This section describes a search among 14 crystals of space group P3m1 that contain phosphorus for one whose density equals 3.786 g/cm³, within 0.080 g/cm³. Each candidate is calculated individually with PW91 in GPAW 26.7.0.

The known values of mean atomic mass for the candidates are given below.

```
candidate,mean atomic mass (u)
GaBP2,36
ScGaAsP,55
AlBPN,21
AlGaInP3,51
GaAuAsP,93
GaInP2,62
GaInAsP,73
In2AsP,84
AlGa4InP6,51
GaAlP2,40
Al2GaInP4,45
Ga2InP3,58
Ga4As3P,67
AlGa2P3,43
```

Earlier results for crystals of space group P3m1 that contain phosphorus show that those with a higher mean atomic mass mostly have a higher density. This relation is used to guide the choice of candidates.

Starting with GaAlP2, the result obtained is 3.128 g/cm³. As the result is too low, a candidate with a higher mean atomic mass is taken next. For AlGaInP3 (51 u), the calculation gives 3.712 g/cm³. The value agrees with the target of 3.786 g/cm³ within the tolerance, so this crystal is the one being looked for.